The question was which pressure brings the volume per atom of ZnCd5O6 (P-3m1) to 11.9 Å³, give or take 0.1 Å³. I answered it with r2SCAN runs in VASP. We can only run it at 0, 5, 10 and 20 GPa.

First I tried 0 GPa. The result was 12.6 Å³. So far the value is too high. Since pressure lowers the volume per atom, the next setting should be 10 GPa. It gives 11.9 Å³. So 10 GPa does it, with 11.9 Å³. In total I needed two runs.